Goal: find, among 8 sheets that contain mercury, a crystal whose ionisation energy is within 0.1 eV of 6.1 eV. The ionisation energy of each candidate is calculated separately with LAK in VASP. The geometries come from a prior relaxation with PBEsol.

Earlier calculations give the band gap of each candidate, listed below.

| candidate | band gap (eV) |
|---|---|
| ZnHgCl4 | 3.4 |
| NbHgSeS2 | 1.8 |
| ZnHgI4 | 1.4 |
| HgBiSeS2 | 1.1 |
| TaHgSeS2 | 2.0 |
| HgPSeS2 | 2.3 |
| HgSbSeS2 | 1.6 |
| ZnHgBr4 | 2.6 |

Earlier results for sheets that contain mercury show that those with a larger band gap mostly have a higher ionisation energy. This guides the choice of candidates.

The first candidate is ZnHgBr4, with an ionisation energy of 7.1 eV. Above target, so the search moves to HgSbSeS2, with a smaller band gap (1.6 eV), and obtains 6.1 eV. This value matches the target of 6.1 eV within the tolerance, so the search ends with this crystal.